We search among 10 films that contain oxygen for a crystal with an ionisation energy of 6.40 eV, within 0.10 eV. We calculate the ionisation energy for one candidate at a time with r2SCAN in the unnamed plane-wave code. The geometries stem from an earlier relaxation at the PBEsol level.

The table below gives the band gap of every candidate from earlier calculations.

| candidate | crystal structure | film | band gap (eV) |
|---|---|---|---|
| Bi2SeO2(100) | I4/mmm | 3.9 Å | 1.87 |
| SiO2(010) | Pna2_1 | 7.0 Å | 4.24 |
| Ag2O(111) | Pn-3m | 8.2 Å | 0.77 |
| MgGaInO4(11-20) | R3m | 5.0 Å | 2.13 |
| Ca3CdO4(110) | P4/mmm | 7.1 Å | 2.37 |
| Sc2Si2O7(110) | C2/m | 5.1 Å | 4.29 |
| TiCrO4(100) | Pmn2_1 | 4.4 Å | 0.34 |
| RuWO4(100) | P-42_1m | 4.8 Å | 0.39 |
| CdTiO3(10-11) | R-3 | 13.0 Å | 3.30 |
| NaCoO2(11-20) | R-3m | 7.2 Å | 0.38 |

The choice follows a trend from earlier results: among films that contain oxygen, a larger band gap mostly comes with a higher ionisation energy.

The first candidate is TiCrO4(100), whose ionisation energy comes out at 5.39 eV.

Since the result is too low, the next candidate has a larger band gap. MgGaInO4(11-20) (2.13 eV) gives 6.03 eV.

A straight line through the last two results puts the target at a band gap of about 3.16 eV. Of the remaining candidates, CdTiO3(10-11) comes closest (3.30 eV) and gives 6.43 eV.

This crystal is therefore the one we look for, and the search ends.